Calculations with PBEsol, performed in GPAW, are used to determine the thickness of a film with (10-10) faces at which CdPbS2 (R-3m) attains an electron affinity of 3.79 eV, within 0.03 eV. The setting can take only the values 3.5, 4.6, 5.8 and 6.9 Å, and no others are available for calculation.

A first calculation at 6.9 Å gives a value of 4.35 eV.

At the limit of the range the value obtained was higher than required. The search therefore moves inward to 4.6 Å, for which the calculation gives 3.88 eV.

The previous step fell short of the target in the correct direction. A run further on, at 3.5 Å, yields 3.79 eV.

This result lies within the tolerance, and the search ended.

The runs described above are listed in the following table in the order in which they were carried out.

| thickness (Å) | electron affinity (eV) |
|---|---|
| 6.9 | 4.35 |
| 4.6 | 3.88 |
| 3.5 | 3.79 |